Finding the strain along [001] under uniaxial stress that gives ScNiSb (half-Heusler) its target minimum optical phonon frequency

At which strain along [001] under uniaxial stress does the minimum optical phonon frequency of ScNiSb (half-Heusler) come to 198.6 cm⁻¹, within 0.7 cm⁻¹? We answer this with PBEsol runs in VASP. The only settings we can calculate are -2.4, -1.2, 0, +1.2 and +2.4 %.

At 0 % the calculation returns 204.7 cm⁻¹. That is too high, and one run does not show which way to go. A second run at −2.4 % gives 205.8 cm⁻¹. The last step goes the wrong way. We switch to +1.2 %, on the other side, and get 199.1 cm⁻¹. The run at +1.2 % gives 199.1 cm⁻¹, which meets the target of 198.6 cm⁻¹. The search takes three runs.